## Finding the biaxial strain in the (100) plane at which Cd3SeS2 (Cm) reaches a target density

Target: a density of 5.296 g/cm³ for Cd3SeS2 (Cm), within 0.005 g/cm³. Setting to vary: biaxial strain in the (100) plane. Each value is calculated with LDA in CP2K. Only -2.25, -1.5, -0.75 and 0 % can be used as settings.

First run: 0 %. Result: 5.229 g/cm³. The current result is too low. We know that stretching a crystal usually lowers its density. So we move to −0.75 %. The result there is 5.260 g/cm³.

The linear estimate from the last two runs is about −1.62 %. We take −1.5 %, the closest available setting. The result is 5.293 g/cm³. Close enough. The search stops after three runs.

Table of runs, in the order made:

\begin{tabular}{lr}
\hline
strain (\%) & density (g/cm³) \\
\hline
0 & 5.229 \\
-0.75 & 5.260 \\
-1.5 & 5.293 \\
\hline
\end{tabular}